KTaO3 (cubic perovskite): biaxial strain in the (111) plane required for a specified density

This search looks for the biaxial strain in the (111) plane that brings the density of KTaO3 (cubic perovskite) to 6.913 g/cm³, to within 0.010 g/cm³, using r2SCAN calculations in VASP. The set of permitted settings is limited to 0, +0.8, +1.6 and +2.4 %.

The first run, at 0 %, gives 6.976 g/cm³. The current value is too high. Since stretching a crystal usually lowers its density, the next run uses +1.6 %, which gives 6.841 g/cm³. The linear estimate from the last two runs is about +0.75 %. The run at +0.8 %, the closest available setting, gives 6.908 g/cm³. The target of 6.913 g/cm³ is met within the tolerance after three runs.